Calculations with PBEsol in VASP were used to determine at which thickness of a film with (100) faces the density of states near the Fermi level of MnAlGe (P4/nmm) comes to 0.798 states/eV per atom, within 0.010 states/eV per atom. Runs are available at 3.8, 5.8, 7.7 and 9.6 Å and at no other settings, which means the setting in question can only be one of these.

The search begins at 3.8 Å, where the result is 0.827 states/eV per atom. With the first run placed at an extreme setting and its result too high, the remaining choices all lay on one side of it. The search therefore continued with 7.7 Å, and the result there was 0.672 states/eV per atom. The target now lies between the results at 3.8 Å and 7.7 Å, so the next run is made at 5.8 Å, between the two, and gives 0.795 states/eV per atom. With 0.795 states/eV per atom at 5.8 Å, the target of 0.798 states/eV per atom is met, after three runs in total.

The following table gathers these runs, ordered as they were performed.

| thickness (Å) | DOS within 0.2 eV of the Fermi level (states/eV per atom) |
|---|---|
| 3.8 | 0.827 |
| 7.7 | 0.672 |
| 5.8 | 0.795 |